### A screen of crystals that contain samarium for a given degree of spin polarisation near the Fermi level

This record asks which of 8 crystals that contain samarium has a degree of spin polarisation near the Fermi level of 82.03 %, to within 0.80 %. The degree of spin polarisation near the Fermi level is calculated for one candidate at a time with PBE in FLEUR MaX-R8.1. All structures were relaxed with PBEsol in an earlier step, and were not relaxed again for these calculations.

Known values of mean atomic mass for all candidates:

| candidate | structure | mean atomic mass (u) |
|---|---|---|
| LaSmSb2Te2 | P4mm | 131 |
| SmCuSn | P6_3mc | 111 |
| LaSm | P4/mmm | 145 |
| SmFe2Pb2 | I4/mmm | 135 |
| KSmO2 | P6_3/mmc | 55 |
| LaSm | CsCl type | 145 |
| SmNi2Si3 | P6/mmm | 59 |
| LaSm | R-3m | 145 |

Among crystals that contain samarium, a higher mean atomic mass has mostly gone with a lower degree of spin polarisation near the Fermi level in earlier results. The search used this as a guide. The search begins with KSmO2, whose degree of spin polarisation near the Fermi level comes out at 94.62 %. The value is above the target, so LaSmSb2Te2 is chosen for its higher mean atomic mass of 131 u. Its result is 81.90 %. As this is close enough to the target of 82.03 %, no further crystals were examined.